Here we want to know what biaxial strain in the (100) plane brings the mean nearest-neighbour distance of TiMoN2 (Pmm2) to 2.130 Å, within a tolerance of 0.001 Å. Each step is a calculation with PBEsol using GPAW. For this question, the allowed settings are -1, 0, +1 and +2 %. A run at any other setting is not possible.

Our first try is at +2 %, and it gives 2.149 Å. So far the value is too high. Since stretching a crystal usually moves its atoms apart, the next setting should lie on the side this points to, so we try 0 %. It gives 2.130 Å. Here the result matches the target of 2.130 Å within the tolerance, and the search ends.